Adjusting biaxial strain in the (0001) plane to bring Al3As2P (P3m1) to a target density

Target for Al3As2P (P3m1): a density of 3.407 g/cm³, within 0.010 g/cm³. I vary the biaxial strain in the (0001) plane and calculate each setting with PBEsol in Quantum ESPRESSO. The settings available to me are -2.4, -1.2, 0, +1.2 and +2.4 %, and no others.

The first setting I try is 0 %. Result: 3.286 g/cm³. The last result is too low, and stretching a crystal usually lowers its density. I therefore chose -2.4 % as the next setting. Result: 3.404 g/cm³. Close enough to 3.407 g/cm³. I stop the search after two runs.